Goal: find the biaxial strain in the (001) plane at which ZrHfTiGeO8 (I-4) has a volume per atom of 10.77 Å³, within 0.02 Å³. We use PBE calculations in VASP. The data set covers 0, +1, +2 and +3 % and no other settings.

At +1 %, the first run gives 10.90 Å³.
So far the result is too high. We know that stretching a crystal usually gives it more volume. This points to 0 %, which gives 10.77 Å³.
That is within the tolerance. In total the search took two runs.